The target is a shear modulus of 68.17 GPa, within 3.00 GPa, among 9 crystals that contain carbon. Each candidate's shear modulus is calculated in turn with MACE-MPA-0 in MACE 0.3.16. Earlier calculations already give the formation energy of every candidate. They are listed below.

\begin{tabular}{lr}
\hline
candidate & formation energy (eV/atom) \\
\hline
Zr2Nb4C3N3 (P3m1) & -0.927 \\
TiTa2NbV2C4 (Pm) & -0.565 \\
TaNb2C3 (Cm) & -0.216 \\
NbSi3Ge2C2 (P3m1) & 0.056 \\
Si9C (I-4m2) & 0.154 \\
TaNb2CN2 (P3m1) & -0.765 \\
Mn4AlGaC2 (P-6m2) & -0.218 \\
TiTa4NbC2N4 (P3m1) & -0.825 \\
Lu2CoIrC2 (Pmmm) & -0.481 \\
\hline
\end{tabular}

For crystals that contain carbon, earlier results show a lower shear modulus mostly in those with a higher formation energy. The search follows this.

1. The search begins with TaNb2CN2, whose shear modulus is 127.45 GPa.
2. Too high. I moved to a higher formation energy with TaNb2C3 (−0.216 eV/atom), which gives 84.05 GPa.
3. A straight line through the last two results puts the target at a formation energy of about −0.015 eV/atom. Of those left, NbSi3Ge2C2 comes nearest (0.056 eV/atom), and it gives 39.96 GPa.

No crystal was found. Given the results so far and the rule that set the order of the search, the window for the formation energy is −0.216 eV/atom to 0.056 eV/atom. None of the remaining candidates lies in that window. The closest result: TaNb2C3, with 84.05 GPa.